Tuning the transverse strain of NiPtGe2 (Pmc2_1) through the strain along [010] under uniaxial stress

For NiPtGe2 (Pmc2_1), we look for the strain along [010] under uniaxial stress that brings the transverse strain to −0.4 %, allowing a deviation of 0.1 %, and we do so by running PBEsol calculations in CP2K 2026.2. The calculations, however, can be carried out only at -2.4, -1.2, +1.2 and +2.4 %, so any answer has to come from among these settings.

Starting at −2.4 %, we obtain 0.8 %.

We know that a crystal that is stretched in one direction usually shrinks across it. With the current value too high, this points us toward −1.2 %, and the run there gives 0.4 %.

By a linear estimate from the last two runs, the target should lie at about +1.2 %. The run at +1.2 %, the nearest setting available, gives −0.4 %.

This meets the target of −0.4 % within the tolerance, which brings the search to an end.

The table below collects all of the runs just described, listed in the order in which they were carried out.

| strain (%) | transverse strain (%) |
|---|---|
| −2.4 | 0.8 |
| −1.2 | 0.4 |
| 1.2 | −0.4 |